## Searching among crystals that contain carbon for a chosen shear modulus

To find a crystal among 12 crystals that contain carbon whose shear modulus is 26 GPa, within 5 GPa, we run PET-MAD-S 1.6 calculations in UPET for one candidate at a time.

For each candidate the formation energy is already known from earlier calculations. These values are collected below.

| candidate | formation energy (eV/atom) |
|---|---|
| Si8GeSn6C (Cm) | 0.3056 |
| Hf5NbC6 (C2/m) | -1.0700 |
| Ti8SeC2S (C222) | -0.5873 |
| TiVC2 (P-4m2) | -0.2411 |
| Ta2NbW3C5 (P1) | -0.3138 |
| TaC (P6_3/mmc) | -0.6249 |
| Ta2C (CdI2 type) | -0.7180 |
| SiSn2C5 (P3m1) | 1.0912 |
| TaWC (P3m1) | -0.3947 |
| ScAuC (P6_3mc) | 0.0249 |
| HfTiCN (Cm) | -1.5561 |
| Ta5NbV2C8 (P2/m) | -0.6826 |

Earlier results for crystals that contain carbon show that those with a higher formation energy mostly have a lower shear modulus. This guides the choice of the next candidate.

1. The search opens with Ti8SeC2S, whose shear modulus is 52 GPa.
2. Being above the target, this points to a higher formation energy, so we try TiVC2 at -0.2411 eV/atom. It yields 78 GPa.
3. Contrary to the rule of thumb, TiVC2 takes us further from the target. The formation energy alone does not decide the outcome. Since the result is too high, we move to ScAuC, whose formation energy of 0.0249 eV/atom is higher. Its result is 41 GPa.
4. The last two results, taken along a straight line, point to a formation energy of about 0.1327 eV/atom. Among those left, Si8GeSn6C with 0.3056 eV/atom is nearest, and it gives 34 GPa.
5. This is too high, so we turn to a crystal with a higher formation energy: SiSn2C5, with 1.0912 eV/atom. It gives 24 GPa.

This is the crystal we wanted, and the search ended after five runs.